### Ca2In (Pnma): adjusting the biaxial strain in the (001) plane to set the strain normal to the plane

To find the biaxial strain in the (001) plane at which Ca2In (Pnma) has a strain normal to the plane of 1.076 % (within 0.100 %), I ran PBEsol calculations in CP2K 2026.2. Runs are restricted to the following settings: -2, -1, +1 and +2 %.

At -1 %, the first calculation gives 0.525 %.

So far the value is too low. The next setting follows from the fact that a crystal that is stretched in a plane usually gets thinner across it, which points to -2 %. Its result is 1.050 %.

That result is within the tolerance of the target, which ends the search.